**Search over thickness of a film with (110) faces for a prescribed band gap in AlP (zinc blende)**

Calculations with PW91 in PySCF were used to find the thickness of a film with (110) faces that brings the band gap of AlP (zinc blende) to 0.35 eV within 0.04 eV. Structural relaxation was carried out beforehand with PBEsol. The computed settings are restricted to 5.8, 9.7, 13.6 and 17.4 Å.

At 17.4 Å, the first calculation yields 1.18 eV. A value that is too high at the very end of the range leaves only the settings on one side to be tried, and the search accordingly moved to 9.7 Å, where the result was 1.03 eV. The last step went in the right direction but not far enough, so the next run was made further on, at 5.8 Å. It gives 0.37 eV. This meets the target within the tolerance, so the search terminates.